Finding the strain along [001] under uniaxial stress that gives WMoSi3Ge (Amm2) the wanted density

The goal is a density of 8.90 g/cm³ for WMoSi3Ge (Amm2), within 0.01 g/cm³. We change the strain along [001] under uniaxial stress and calculate the density with PET-OMAD-S, using UPET. Pick the setting from this list: -2.25, -1.5, -0.75 and 0 %. Other values cannot be run.

The first run is at −2.25 %. It gives 8.94 g/cm³. The current value is too high. Because stretching a crystal usually lowers its density, the next setting is −0.75 %. This run gives 8.86 g/cm³. A linear estimate from the last two runs gives about −1.50 %. The nearest setting available is −1.5 %. There we get 8.90 g/cm³. That meets the target of 8.90 g/cm³. No more runs are needed.